## Effect of pressure on the minimum direct gap of BaSnO3 (cubic perovskite)

At which pressure does the minimum direct gap of BaSnO3 (cubic perovskite) reach 0.78 eV, within 0.04 eV? Calculations with PBE in the unnamed plane-wave code answer this. Values are available at -2, -1, 0, 1.8, 4.2, 9, 18, 30, 45 and 60 GPa. Other settings have no entries.

The first run, at 0 GPa, gives 0.97 eV. The result is above the target. A second run at 30 GPa shows the direction. It gives 2.91 eV.

Drawing a straight line through the last two results puts the target near -2.9 GPa. The closest setting we can use is -2 GPa. The result is 0.79 eV. This is close enough to 0.78 eV. The search is complete.

The following table gives every run in order.

```
pressure (GPa)  minimum direct gap (eV)
0                                  0.97
30                                 2.91
-2                                 0.79
```